Calculations with r2SCAN+D4 in VASP 6.6.1 determine the thickness of a film with (10-10) faces that brings the ionisation energy of HgTe (wurtzite) to 5.017 eV within 0.007 eV. Geometries come from a relaxation with PBEsol. Runs are possible only at 4, 8, 12 and 16 Å.

At 16 Å the value is 4.995 eV.

12 Å is tried next, as the first run, made at the outermost setting, came out too low and left settings on one side only. Result: 5.014 eV.

The search is complete after two runs, as this result lies within tolerance.